**Looking for the biaxial strain in the (001) plane that gives SrCaAsI (Pmm2) the wanted volume per atom**

Task: tune the biaxial strain in the (001) plane until SrCaAsI (Pmm2) has a volume per atom of 45.451 Å³, within 0.020 Å³. All runs are LAK in VASP. The available settings are limited to -0.5, 0, +0.5 and +1 %, and the answer must be sought among these.

First run at 0 %: 45.347 Å³.

The value so far is too low. Since stretching a crystal usually gives it more volume, the next run uses +0.5 %, which gives 45.378 Å³.

Right direction, not far enough yet. Next is +1 %: 45.497 Å³.

So the available settings skip over the target: +0.5 % and +1 % are adjacent, their results straddle 45.451 Å³, and both are outside the tolerance. Closest is +1 % at 45.497 Å³. Linear interpolation between them suggests about +0.81 %.

Here are all the runs from above, in the order they were made:

| strain (%) | volume per atom (Å³) |
|---|---|
| 0 | 45.347 |
| 0.5 | 45.378 |
| 1 | 45.497 |